This workflow searches for the biaxial strain in the (0001) plane that brings the in-plane stress of CuSn (NiAs type) to 4.32 GPa (tolerance 0.40 GPa). Each run is a PBE+D3(BJ)+SOC calculation in VASP. Runs are possible at -2.4, -1.2, +1.2 and +2.4 % and at no other setting.

A first calculation at -1.2 % returns -2.31 GPa. Because more stretching needs more tensile stress and the current value is too low, the workflow selects +2.4 % as the next setting. It returns 4.25 GPa. With this value inside the tolerance, the workflow finishes.